### Identification of a crystal with a specified effective electron mass among crystals that contain sulfur

This section describes a search among 10 crystals that contain sulfur for an effective electron mass of 0.163 mₑ, with a tolerance of 0.010 mₑ. Calculations are performed with HSE06 in VASP 6.6.1, one candidate at a time. The band gap of each candidate, known from earlier calculations, is listed below.

```
candidate,structure,band gap (eV)
CuAg3Sb4S8,Pm,1.756
AgSbS2,Pnma,1.962
CdAu2SnS4,I-42m,0.310
Al3GaTe2S4,Cm,2.909
ZnIn2S4,P-42m,2.584
AlGaTeS2,Cc,2.974
BeAg2SnS4,I-4,2.179
GeS2,I-42d,3.822
ZnIn2Se3S,Cm,1.919
AlAgHg2S4,I-42m,1.601
```

For crystals that contain sulfur, it is known from earlier results that a larger band gap is mostly accompanied by a larger effective electron mass. This trend is used to select the next candidate.

The calculation of AlGaTeS2 is carried out first and gives 0.407 mₑ. The last result exceeds the target. A candidate with a smaller band gap is therefore calculated: CuAg3Sb4S8 (1.756 eV), which yields 0.382 mₑ. This result is above the target, so a crystal with a smaller band gap is taken next: CdAu2SnS4, whose band gap is 0.310 eV. It gives 0.057 mₑ. A larger band gap is sought in the next candidate because the last result lies below the target. This leads to AlAgHg2S4, with 1.601 eV, which gives 0.160 mₑ. This is within the tolerance around the target of 0.163 mₑ, so this crystal is the one sought. The search is ended after four runs.